This search looks among 9 crystals of two elements for a density of 18.073 g/cm³ within 0.400 g/cm³. Each candidate is calculated in turn with PBEsol in Quantum ESPRESSO. For all candidates the mean atomic mass is known in advance, as the table shows.

| candidate | mean atomic mass (u) |
|---|---|
| Nb3Hg (Pm-3n) | 120 |
| AlPt (WC type) | 111 |
| RuMo3 (P2_1/m) | 97 |
| AuO2 (I4_1/amd) | 76 |
| KSb2 (cubic Laves) | 94 |
| Pt2Si (Pnma) | 139 |
| W6Mo (Fmmm) | 171 |
| Cs2S (P6_3/mmc) | 99 |
| GeSn (wurtzite) | 96 |

In earlier results for crystals of two elements, mean atomic mass and density mostly rise together: a higher mean atomic mass goes with a higher density. This guides the choice.

1. The first candidate is Cs2S, with a density of 4.580 g/cm³.
2. The value lies below the target. A candidate with a higher mean atomic mass is needed. W6Mo, at 171 u, gives 18.205 g/cm³.

With this result the crystal that was looked for has been found.